Which of 9 crystals that contain tantalum has a density of 7.10 g/cm³, within 0.10 g/cm³, is determined by calculating the density of one candidate at a time with PBE+D3(BJ) in VASP 6.6.1.

The candidates and their known mean atomic mass are listed below.

```
candidate   structure  mean atomic mass (u)
TaWTe4             Cm                145.86
TaSeS            P3m1                 97.33
Ta2GaBiSe8         P2                106.03
Ta2W2TeSe7       P3m1                117.50
LuTaCl8            P2                 63.95
Ta2ReMoS8          Cm                 75.05
Zr2HfTaTe8       P2/m                130.22
TaMoTe2Se2      P-6m2                115.01
TaSnSeS3           Pm                 79.14
```

Earlier results for crystals that contain tantalum show that those with a higher mean atomic mass mostly have a higher density. This guides the choice of candidates. The search begins with TaWTe4, which gives 9.76 g/cm³. The result is too high. The next candidate therefore has a lower mean atomic mass: Ta2GaBiSe8, at 106.03 u, which gives 7.15 g/cm³. This meets the target within the tolerance, and the crystal sought is thus identified.